# Finding the strain along [0001] under uniaxial stress at which Ge3N4 (P6_3/m) reaches a target volume per atom

The volume per atom of Ge3N4 (P6_3/m) is to be brought to 12.55 Å³, within 0.01 Å³, by choosing the strain along [0001] under uniaxial stress. The calculations use UPET 0.3.1 with PET-OMat-S+D3(BJ). Calculations can be done at 0, +0.8, +1.6 and +2.4 % and at no other setting.

The first value, obtained at 0 %, is 12.49 Å³. It is known that stretching a crystal usually gives it more volume. With the current value too low, the search continues at +0.8 %, which yields 12.55 Å³. The result lies close enough to 12.55 Å³, so the search stops after two runs.